Finding a crystal with a chosen mean nearest-neighbour distance among crystals that contain germanium

Out of 11 crystals that contain germanium, the goal is one with a mean nearest-neighbour distance of 2.531 Å, within 0.050 Å. Candidates are calculated one after another with PBE in VASP 6.6.1.

Here are the candidates with their mean atomic mass, which is known beforehand.

```
candidate	structure	mean atomic mass (u)
Ge4Te3S	Pm-3m	88.2
TaSiGeC	R3m	73.4
Zr2HfGeSe8	P-42m	88.8
GeC4	R3m	24.1
SiGeO4	P6_3mc	27.5
HfGeSn2As4	Cm	98.5
SiGe4Sn5	R3m	91.2
Li4Au2GePb	R3m	87.7
Si4GeSn3	P-43m	67.6
GeSnPb2Cl8	Pm	74.1
Ge4Sn2Te4SeS	Pm	95.8
```

Earlier results for crystals that contain germanium show that those with a higher mean atomic mass mostly have a larger mean nearest-neighbour distance. That is a useful guide when choosing the next candidate.

1. The calculation for TaSiGeC, the first candidate, gives 2.068 Å.
2. Too low. A higher mean atomic mass should help, so HfGeSn2As4 is next, with a mean atomic mass of 98.5 u, and it gives 2.537 Å.

So this crystal is the one, found after two runs.